# Finding the pressure that gives NiAgAsBr (R3m) the right lattice parameter a

The question is which pressure gives NiAgAsBr (R3m) a lattice parameter a of 3.49 Å, within a tolerance of 0.01 Å. Each step is a calculation with PBE, carried out in SIESTA. Runs are available at 0, 1.5, 3, 4.5 and 6 GPa and at no other settings.

At 0 GPa, the opening run comes out at 3.57 Å.

It is known that pressure usually shortens the lattice parameters. Since the value found so far is too high, the search shifts accordingly to 1.5 GPa, where the result is 3.53 Å.

A linear estimate from the last two runs points to roughly 3.0 GPa, so the next run uses the nearest available setting, 3 GPa, and yields 3.49 Å.

This is within the tolerance of the target value, so no further runs are needed.